We want the biaxial strain in the (0001) plane at which MgSiN2 (R3m) has a density of 2.952 g/cm³, within 0.010 g/cm³. The calculations for this are done with SCAN in VASP 6.6.1. The available settings are -1.5, 0, +1.5 and +3 %, and runs can only be done at these values.

For a start, we try 0 %, which gives 3.105 g/cm³.

So far the value is too high. Here some physics helps: stretching a crystal usually lowers its density. Following that, we try +3 % and get 2.956 g/cm³.

This falls within the tolerance, so the search is finished.